To find which of 12 cadmium-doped crystals has a maximum gap near the Fermi level of 2.39 eV within 0.10 eV, candidates are calculated one at a time with r2SCAN in the unnamed plane-wave code.

The candidates and their distance to the site's neighbours, as found in earlier calculations, are as follows.

```
candidate    crystal structure                             defect  mean distance to neighbours (Å)
ScInSi2O7                   C2         Cd-doped, cell of 44 atoms                             2.32
BiVO4                   I4_1/a         Cd-doped, cell of 24 atoms                             2.43
ZnH4SeN2                  P2_1         Cd-doped, cell of 32 atoms                             2.33
AlGa2InO6                   R3         Cd-doped, cell of 40 atoms                             2.19
CuInS2                   P-4m2         Cd-doped, cell of 32 atoms                             2.52
PbTe                 rock salt         Cd-doped, cell of 32 atoms                             3.14
KNaLi6Pb2O8                 P1         Cd-doped, cell of 36 atoms                             2.17
GaInS2                       –  Cd-doped, sheet, cell of 36 atoms                             2.63
BaAl2O4                 P6_322         Cd-doped, cell of 42 atoms                             2.09
Ga4GeO8                   C2/m         Cd-doped, cell of 26 atoms                             2.18
Zn3Al2Se6                   R3         Cd-doped, cell of 44 atoms                             2.63
Al2In2AsP3                Pmm2         Cd-doped, cell of 32 atoms                             2.56
```

Earlier results for cadmium-doped crystals show that those with a larger distance to the site's neighbours mostly have a smaller maximum gap near the Fermi level. This guides the choice of the next candidate. The search starts with Cd-doped CuInS2, whose maximum gap near the Fermi level comes out as 0.48 eV. Since the value is too low, the search turns to a smaller distance to the site's neighbours, choosing Cd-doped BaAl2O4 (2.09 Å). It gives 3.83 eV. A straight line through the last two results puts the target at a distance to the site's neighbours of about 2.27 Å. Among the crystals left, Cd-doped ScInSi2O7 comes nearest, at 2.32 Å, and gives 4.19 eV. The result for Cd-doped ScInSi2O7 moved away from the target, against the rule of thumb, so the distance to the site's neighbours is not all that counts. The search continues. To bring the value down, a crystal with a larger distance to the site's neighbours is chosen: Cd-doped BiVO4, at 2.43 Å. It gives 2.35 eV. This is the crystal the search was looking for, found after four runs.